Using GPAW with PBE, we search for the pressure that brings the minimum direct gap of MgO (rock salt) to 4.568 eV within 0.020 eV. The accessible settings are restricted to 0, 1.5, 3, 4.5 and 6 GPa.

At 6 GPa, the initial calculation yields 4.835 eV.

The opening run at the edge of the range produced a value that is too high. With one side excluded, the search continues at 4.5 GPa, which yields 4.750 eV.

A straight line through the last two runs reaches the target at about 1.3 GPa. The nearest available setting, 1.5 GPa, gives 4.574 eV.

This value falls inside the tolerance, which concludes the search.